Searching crystals of space group Cm for a target volume per atom

In this example we search 12 crystals of space group Cm for a volume per atom of 24.511 Å³, allowing 0.800 Å³, and we calculate the volume per atom of one candidate at a time with PBE in GPAW.

For each candidate the mean atomic mass is already known, as the following table shows.

```json
[
  {"candidate": "Ge6SnTe6Se", "mean atomic mass (u)": 99.93},
  {"candidate": "AlIn5Sb6", "mean atomic mass (u)": 110.97},
  {"candidate": "Ge2BiSbTe5", "mean atomic mass (u)": 123.78},
  {"candidate": "Si3Ge2", "mean atomic mass (u)": 45.90},
  {"candidate": "Si9Sn", "mean atomic mass (u)": 37.15},
  {"candidate": "Cd3Pb3Te3Se2S", "mean atomic mass (u)": 127.64},
  {"candidate": "GePb3TeSe3", "mean atomic mass (u)": 132.34},
  {"candidate": "Cd4Te3Se", "mean atomic mass (u)": 113.93},
  {"candidate": "In4Se2SI", "mean atomic mass (u)": 97.02},
  {"candidate": "Si2Ge3C5", "mean atomic mass (u)": 33.41},
  {"candidate": "Si2Ge3Sn", "mean atomic mass (u)": 65.46},
  {"candidate": "ZnCdO2", "mean atomic mass (u)": 52.45}
]
```

Since earlier results for crystals of space group Cm mostly pair a higher mean atomic mass with a larger volume per atom, we can use the mean atomic mass to steer the search among these candidates.

Our first choice is AlIn5Sb6, for which we obtain 35.051 Å³. As the last result is too high, we pick ZnCdO2, whose mean atomic mass of 52.45 u is lower, and find 14.371 Å³. To raise the result, a candidate with a higher mean atomic mass is selected: Ge6SnTe6Se (99.93 u), giving 28.039 Å³. A straight line through the last two results puts the target at a mean atomic mass of about 87.67 u. Of the crystals left, In4Se2SI comes nearest, with 97.02 u, and it gives 32.161 Å³. Against the rule of thumb, the result for In4Se2SI moved away from the target, so the mean atomic mass alone does not settle the matter. We proceed with the next step. As the last result is too high, we pick Si2Ge3Sn, whose mean atomic mass of 65.46 u is lower, and find 24.463 Å³. The result lies close enough to the target of 24.511 Å³, and this crystal is therefore the one sought.